This section concerns the pressure needed for the minimum direct gap of AlN (wurtzite) to reach 4.311 eV, within a tolerance of 0.040 eV. I ran AM05 calculations in SIESTA at successive settings. Calculations can be carried out only at the following settings: 0, 5, 10, 15 and 20 GPa.

I began at 0 GPa and obtained 4.230 eV. My first run, at an end of the range of settings, fell short of the target. With every remaining setting on one side of it, I continued with 10 GPa and obtained 4.647 eV.

Because the target lies between what I obtained at 0 GPa and at 10 GPa, the intermediate setting 5 GPa came next, giving 4.446 eV. Neither 0 GPa nor 5 GPa brought the result within the tolerance, although these adjacent settings bracket the target of 4.311 eV. The best of the two is 0 GPa, at 4.230 eV. By linear interpolation, the target would be met at approximately 1.9 GPa.